This search concerns Ga5SbAs4 (Imm2). We want the biaxial strain in the (010) plane at which its density is 5.011 g/cm³, within 0.005 g/cm³. All runs use GFN1-xTB in tblite 0.8.0. Pick the setting from this list: 0, +0.5, +1 and +1.5 %. Other values cannot be run.

At +0.5 %, the first run gives 5.079 g/cm³.

The value so far is too high. Since stretching a crystal usually lowers its density, we move to +1.5 %. It gives 5.011 g/cm³.

This is close enough to 5.011 g/cm³. We stop after two runs.